## Target minimum direct gap for Zn2Al3InO8 (Cm) and the biaxial strain in the (010) plane that gets there

The question is at what biaxial strain in the (010) plane the minimum direct gap of Zn2Al3InO8 (Cm) reaches 2.428 eV, to within 0.010 eV. It is answered by calculations with optB88-vdW in SIESTA. The crystal structures had been relaxed beforehand with PBE. The set-up allows -4.5, -3, -1.5 and 0 % only, so any answer has to come from one of these.

Starting at 0 %, the result is 2.270 eV. Value too low on the first run, at the limit of the range. With only one side left to try, -1.5 % is the obvious next step. It returns 2.359 eV. A straight line through the last two runs reaches the target at about -2.7 %. The nearest setting available is -3 %, which gives 2.431 eV. That is near enough to 2.428 eV. Search finished after three runs.

Table of runs below, listed in the order they were carried out.

<table>
<tr><th>strain (%)</th><th>minimum direct gap (eV)</th></tr>
<tr><td>0</td><td>2.270</td></tr>
<tr><td>-1.5</td><td>2.359</td></tr>
<tr><td>-3</td><td>2.431</td></tr>
</table>